The task is to find, among 10 films with (001) faces that contain oxygen, a crystal whose ionisation energy is 6.0 eV to within 0.1 eV. The ionisation energy is computed with PBE in VASP, one crystal after another. Earlier calculations give the mean nearest-neighbour distance of each candidate, as listed in the table below.

```
candidate      crystal structure                    film  mean nearest-neighbour distance (Å)
ZrSiO4(001)               I4_1/a                  10.6 Å                                 1.74
RhO2(001)                 rutile                   6.2 Å                                 1.90
KClO4(001)                  Pnma                   7.4 Å                                 1.70
YNbO4(001)                  P2/c                   5.3 Å                                 1.93
MgTa2O6(001)            P4_2/mnm                   9.3 Å                                 1.90
Ti3Se2O4(001)                  –  7 Å, Se at the surface                                 2.06
SrZrO3(001)                 Pnma                   5.8 Å                                 2.10
HfO2(001)               I4_1/amd                   7.9 Å                                 2.07
AlGaO3(001)                 C2/m                  16.8 Å                                 1.85
Ag2SO4(001)                 Fddd                   6.1 Å                                 1.71
```

In earlier work on films with (001) faces that contain oxygen, crystals with a larger mean nearest-neighbour distance mostly had a lower ionisation energy. We rely on this trend, within films with (001) faces that contain oxygen, to pick the next candidate.

Our first candidate, Ti3Se2O4(001), gives 6.2 eV. That is too high, so the next candidate has a larger mean nearest-neighbour distance: SrZrO3(001), with 2.10 Å. It gives 5.3 eV. Drawing a straight line through the last two results, we expect the target at a mean nearest-neighbour distance of roughly 2.07 Å. We take HfO2(001) (2.07 Å) and obtain 5.9 eV. This crystal matches the target of 6.0 eV, and the search ends after three runs.